Calculations with r2SCAN+D3(BJ) in VASP 6.6.1 were used to determine at which strain along [001] under uniaxial stress the minimum direct gap of Ge3SnO8 (Cmmm) comes to 2.07 eV, within 0.03 eV. Runs are available at -4.5, -3, -1.5 and 0 % and at no other settings, which means the setting in question can only be one of these.

Starting at 0 %, the calculation gives 2.01 eV. With the first run placed at an extreme setting and its result too low, the remaining choices all lay on one side of it. The search therefore continued with -3 %, and the result there was 2.28 eV. The runs at -3 % and 0 % fall on either side of the target, and a run at -1.5 %, between them, gives 2.14 eV. No available setting met the tolerance. The target 2.07 eV lies between the results for -1.5 % and 0 %, which are neighbours among the settings, but neither came close enough. The nearer of the two is 0 %, at 2.01 eV, and a straight line between the two results reaches the target at about -0.7 %.